The bulk modulus is calculated with PET-MAD-S 1.6 in UPET 0.3.1 for one candidate at a time, until one of 12 crystals that contain silver gives 34.4 GPa within 3.0 GPa.

From previous calculations, the formation energy is available for each candidate. These values are given below.

| candidate | structure | formation energy (eV/atom) |
|---|---|---|
| Na3Ag2Cl5 | R-3m | -1.522 |
| In3AgSb2Te2 | P-4m2 | -0.303 |
| Mg2GaAgS4 | I-42m | -1.166 |
| LiAlAg2 | Pm-3m | -0.169 |
| ZrAg5 | P4/mmm | -0.006 |
| Cs4LiAgBi2 | Amm2 | -0.494 |
| InCuAg2 | I-4m2 | 0.039 |
| Ag2SnBi | P-6m2 | 0.202 |
| Cu3Ag3Sn2 | Pmm2 | 0.099 |
| Ca4Li2CdAg | R-3m | -0.193 |
| AgInTe2 | P-4m2 | -0.373 |
| Cs4Ag2BiSb | Amm2 | -0.471 |

Earlier results for crystals that contain silver show that those with a higher formation energy mostly have a higher bulk modulus. This is used to guide the choice of candidates. First, ZrAg5 is calculated. Its bulk modulus is 90.2 GPa. The result is too high. Mg2GaAgS4, whose formation energy is lower at -1.166 eV/atom, follows and gives 60.5 GPa. Too high. A lower formation energy is chosen next, that of Na3Ag2Cl5 (-1.522 eV/atom), which yields 34.5 GPa. This matches 34.4 GPa within the tolerance, so the search is concluded with this crystal.